A search was made for the biaxial strain in the (100) plane that brought the mean nearest-neighbour distance of TiTaV2C4 (P2/c) to 2.105 Å, within 0.001 Å, using calculations with r2SCAN in the unnamed code. The calculations were restricted to -1.5, -0.75, 0, +0.75 and +1.5 %, and no other settings were available.

At -1.5 %, the initial calculation yielded 2.091 Å. The current value was too low, and because stretching a crystal usually moves its atoms apart, the search turned to the side this implied. At 0 % the result was 2.105 Å. The value was within the tolerance, so the search concluded after two runs.